Screening films with (001) faces for a wanted value of the ionisation energy

Which of 10 films with (001) faces has an ionisation energy of 6.343 eV, within 0.070 eV? The ionisation energy is calculated for one candidate at a time with rev-vdW-DF2 in CP2K. Before the search starts, the band gap of the candidates is already available from earlier calculations. The values are collected here.

| candidate | crystal structure | film | band gap (eV) |
|---|---|---|---|
| Rb2CaH3Cl(001) | – | 15 Å, Cl at the surface | 3.646 |
| ScN(001) | rock salt | 6.8 Å | 0.160 |
| PbS(001) | – | 12 Å, Pb at the surface | 1.276 |
| Rb2CaH4(001) | – | 15 Å, H at the surface | 3.245 |
| PbSnS2(001) | – | 12 Å, Sn at the surface | 1.154 |
| Sr2PdO3(001) | Immm | 19.1 Å | 0.184 |
| Rb2CaH3Br(001) | – | 15 Å, Br at the surface | 3.672 |
| CdPbS2(001) | – | 12 Å, Cd at the surface | 0.258 |
| SiGe4(001) | C2/m | 8.5 Å, H-capped | 1.328 |
| Sn2SeS(001) | – | 12 Å, S at the surface | 0.791 |

Among films with (001) faces, a larger band gap has mostly gone together with a higher ionisation energy in earlier results. The search uses this as a guide.

The first run is for Sn2SeS(001) and gives 4.333 eV. The result lies below the target, which points to a larger band gap. The next candidate is Rb2CaH3Br(001), with 3.672 eV, and it gives 6.373 eV. With this the search is complete. This crystal meets the target of 6.343 eV within the tolerance.